We have 11 crystals of space group Amm2. We want one whose band gap is 3.357 eV, give or take 0.100 eV. The band gap comes from PBEsol calculations in GPAW 26.7.0, one crystal after another. The structures used here come from an earlier relaxation with r2SCAN.

The mean atomic mass is already known for each candidate. The table lists it.

| candidate | mean atomic mass (u) |
|---|---|
| ZrHf3Si8 | 70.95 |
| Cd4TeSeS2 | 90.04 |
| SiGe4SnPb2 | 106.46 |
| MgSiAs2O8 | 27.52 |
| MgSiSb2O8 | 35.33 |
| Li3AgPd2H4 | 34.56 |
| WMoSi3Ge | 72.78 |
| In4As3P | 89.38 |
| Si7Ge | 33.65 |
| CsScHf2O6 | 63.08 |
| MgSiP2O8 | 20.19 |

In crystals of space group Amm2, mean atomic mass and band gap mostly move in opposite directions: a higher mean atomic mass goes with a smaller band gap. Earlier results show this, and we use it here.

1. We calculate Cd4TeSeS2 first. It gives 0.261 eV.
2. Too low. We move to a lower mean atomic mass and pick MgSiP2O8, whose mean atomic mass is 20.19 u. This gives 3.330 eV.

This crystal meets the target of 3.357 eV. The search ends after two runs.